Among 11 crystals of three elements, I searched for one whose effective electron mass is 0.213 mₑ to within 0.030 mₑ. Each candidate was calculated separately with r2SCAN+D3(BJ)-ATM in the unnamed code.

Earlier calculations provide the minimum direct gap for all candidates. I list them here.

| candidate | structure | minimum direct gap (eV) |
|---|---|---|
| Zn4TeSe3 | P3m1 | 1.08 |
| ScBN2 | R-3m | 2.48 |
| Zr3HfO8 | C222 | 4.63 |
| Al2SbAs | P3m1 | 1.03 |
| Zn5Se2S3 | R3m | 2.13 |
| ScIn5N6 | P31m | 1.01 |
| ScInN2 | P3m1 | 1.82 |
| In4As3P | Cmm2 | 0.37 |
| SrCa2As2 | P-3m1 | 2.30 |
| La2Si2O7 | P2_1/m | 5.52 |
| LaLuSe3 | Pnma | 2.19 |

Among crystals of three elements, earlier results indicate that a larger minimum direct gap usually comes with a larger effective electron mass. This tells me which candidate to try.

My first calculation was for La2Si2O7. It gave 0.864 mₑ. The result is above the target. Next came ScBN2, with a smaller minimum direct gap of 2.48 eV, which gave 0.429 mₑ. Linear estimate: minimum direct gap of about 0.97 eV. Nearest remaining candidate: ScIn5N6, 1.01 eV. Result: 0.153 mₑ. By a linear estimate from the last two results, the target corresponds to a minimum direct gap near 1.33 eV. The closest candidate left is Zn4TeSe3, at 1.08 eV. It gave 0.129 mₑ. Contrary to the rule of thumb, Zn4TeSe3 lies further from the target. The minimum direct gap is evidently not all that counts, and I went on with further candidates. To bring the value up, I picked ScInN2, with a larger minimum direct gap (1.82 eV), and got 0.218 mₑ. With this result inside the tolerance, I have found the crystal, after five runs.